The aim of this part of the work was to locate the biaxial strain in the (001) plane for which the in-plane stress of Li2CN2 (I4/mmm) equals 2.07 GPa within a tolerance of 0.20 GPa. The calculations were carried out with LDA in VASP. Since runs are possible only at -3, -1.5, +1.5 and +3 %, the answer is restricted to these values.

The first calculation, at −3 %, gives −2.48 GPa.

It is known that more stretching needs more tensile stress. As the current result was too low, this pointed to +1.5 % as the next setting, and the run there gave 1.05 GPa.

The straight line defined by the last two results crosses the target at approximately +2.8 %, so the next run was made at +3 %, the nearest available setting. It yields 2.01 GPa.

This value lies within the tolerance, so the search was complete after three runs.

All calculations referred to in the preceding paragraphs are gathered in the table below, listed chronologically.

| strain (%) | in-plane stress (GPa) |
|---|---|
| −3 | −2.48 |
| 1.5 | 1.05 |
| 3 | 2.01 |